Here the aim was a longitudinal speed of sound of 4.93 km/s, within 0.09 km/s, among 15 crystals that contain phosphorus. Each candidate was calculated in turn at the r2SCAN level in the unnamed plane-wave code.

The volume per atom of each candidate, known from earlier calculations, is listed in the following table.

| candidate | structure | volume per atom (Å³) |
|---|---|---|
| Th2AsP | P4/mmm | 23.4 |
| Al4PN3 | P-43m | 12.6 |
| Al2Ga2As3P | Fmm2 | 22.2 |
| Ga3InAs2P2 | Pm | 22.8 |
| Al2In2As3P | Pm | 24.8 |
| InP | zinc blende | 25.8 |
| In4PN3 | P-43m | 17.8 |
| AlB2SbAsP | Cm | 17.5 |
| ZnGeSbP | I2_12_12_1 | 23.9 |
| TiTaMoP3 | P3m1 | 15.2 |
| GaIn5P6 | P31m | 24.8 |
| In2AsP | P3m1 | 27.1 |
| Ta2V2Si4As3P | I4mm | 14.9 |
| MoP2 | Pa-3 | 18.2 |
| NaScZn4P4 | P2/m | 17.7 |

For crystals that contain phosphorus, earlier results indicate that the longitudinal speed of sound is mostly lower where the volume per atom is larger. This served as a guide in the search.

Starting with GaIn5P6, we obtain a longitudinal speed of sound of 5.08 km/s. Next, InP was chosen for its larger volume per atom of 25.8 Å³, since the previous value was too high. It yields 4.93 km/s. The search among crystals stopped here, with the sought crystal identified after two runs.